The question is at which share of Se replaced by S the density of Mg2Ge2Te3Se3 (Cm) reaches 4.39 g/cm³, within 0.03 g/cm³. Calculations with r2SCAN in VASP answer it. No runs can be made at settings other than 0, 33.3, 66.7 and 100 %.

The search starts at 33.3 %. The result is 4.85 g/cm³. The result lies above the target. The direction of change is not yet known. A second run follows at 100 %. It gives 4.30 g/cm³. The results at 33.3 % and 100 % enclose the target. So 66.7 %, which lies between them, is tried next. It gives 4.39 g/cm³. The target of 4.39 g/cm³ is met within the tolerance. The search stops here.

Below, the runs are listed in the order in which they were carried out.

```
share replaced (%)	density (g/cm³)
33.3	4.85
100	4.30
66.7	4.39
```